Which of 14 crystals that contain gadolinium has a Debye temperature of 375 K within 9 K? To answer this, the Debye temperature was calculated candidate by candidate using PET-OMat-S in UPET 0.3.1.

Earlier calculations give the following values of the volume per atom for the candidates.

```
candidate,structure,volume per atom (Å³)
GdCo3Ni2,P6/mmm,13.80
GdYPt2Pb2,R3m,25.92
GdCoNi4,Cmmm,13.71
GdMgCo4,F-43m,14.45
GdYGe2,Amm2,23.47
Li2GdIn,Heusler,20.70
GdNiSi,P4/nmm,18.09
GdErV2O8,I-4m2,13.84
Gd3AlGe,Pm-3m,31.76
GdCoAgB2,I-4m2,13.02
GdCrGe3,P6_3/mmc,18.50
GdMgFe4,F-43m,15.03
GdY,R-3m,32.62
GdYP2,R-3m,23.23
```

Earlier results for crystals that contain gadolinium show that those with a larger volume per atom mostly have a lower Debye temperature. This trend guided the choice of candidates. First, GdYGe2 was calculated. The result is 299 K. The result is too low. The next candidate, GdNiSi, has a smaller volume per atom (18.09 Å³) and gives 312 K. To raise the result, a candidate with a smaller volume per atom was selected: GdCoNi4, with 13.71 Å³. It gives 374 K. This crystal meets the criterion, and the search stops here.